**Band gap of SiS2 (P2_1/c) as a function of pressure**

At what pressure does the band gap of SiS2 (P2_1/c) reach 3.9 eV, within 0.1 eV? Calculations with HSE06+D3 in VASP are used to answer this. Calculations are available only at 0, 2, 4 and 8 GPa.

The first run, at 0 GPa, gives 4.3 eV. The value from the first run, at the end of the range, is too high. The search therefore continues on the one remaining side with 4 GPa, which yields 3.6 eV.

The last two runs, joined by a straight line, point to about 2.3 GPa. At 2 GPa, the nearest available setting, the result is 3.9 eV. This meets the target of 3.9 eV within the tolerance, and no further runs are needed.